Target mean nearest-neighbour distance of CdSe (wurtzite): determination of the pressure

Calculations with PBEsol in VASP determine the pressure at which the mean nearest-neighbour distance of CdSe (wurtzite) comes to 2.621 Å, within 0.002 Å. Calculations are available only at 0, 1, 2 and 3 GPa.

The first run, at 0 GPa, gives 2.636 Å. The value so far is too high. Since pressure usually brings the atoms closer together, the next setting is 1 GPa, which gives 2.620 Å. The result is within the tolerance, so the search stops here, after two runs. Interpolated between runs, 2.621 Å corresponds to about 0.94 GPa.